### ZrTiSe4 (single layer): setting the mean nearest-neighbour distance by share of Se replaced by Te

For ZrTiSe4 (single layer), the share of Se replaced by Te is varied until the mean nearest-neighbour distance reaches 2.6624 Å, within 0.0100 Å. Each value comes from PBE in VASP. Settings available for runs: 0, 37.5, 62.5, 87.5 and 100 %. Intermediate values are not covered.

At 0 %, the calculation gives 2.6069 Å. Since the first run already sat at the end of the range and fell short of the target, only settings on one side are left. Next is 37.5 %: 2.6334 Å. A straight line through the last two runs reaches the target at about 79 %. The nearest available setting is 87.5 %, which gives 2.7417 Å. A linear estimate from the last two points puts the target near 51 %. We run at 62.5 %, the closest setting, and get 2.6940 Å. Between 37.5 % and 62.5 % there is no further setting, and the target 2.6624 Å lies between their results. Neither is within the tolerance. The closest result is 2.6334 Å, from 37.5 %. Interpolating linearly, the target would be met at about 49 %.